This section looks for the strain along [110] under uniaxial stress that gives BaSrTi2O6 (P4mm) a uniaxial stress of −4.33 GPa, allowing a tolerance of 0.50 GPa. The calculations were carried out with PET-MAD-S 1.6+D3(BJ) in UPET 0.3.1. Only a fixed set of settings was available for the calculations, namely -1.6, -0.8, +0.8 and +1.6 %, so the answer has to be one of these.

The search began with a run at +0.8 %, giving 2.23 GPa. It is known that more stretching needs more tensile stress. As the result up to this point was too high, this pointed towards −0.8 %, which gave −2.28 GPa. A linear estimate based on the last two runs gives about −1.53 %. The nearest available setting is −1.6 %, and there the result is −4.63 GPa. Since this is within the tolerance, the search stopped at this point, having taken three runs.